Calculations with LDA in SIESTA 5.4.2 were used to determine at which biaxial strain in the (0001) plane the mean nearest-neighbour distance of AlBN2 (P3m1) came to 1.644 Å, within 0.001 Å. Runs were possible at -0.75, 0, +0.75 and +1.5 % and at no intermediate or further settings.

Starting at 0 %, the first result was 1.636 Å. Because stretching a crystal usually moves its atoms apart, and the value obtained so far was too low, the appropriate next setting was +1.5 %. It gave 1.644 Å. That value was close enough to 1.644 Å, and no further runs were made. In total the search took two runs.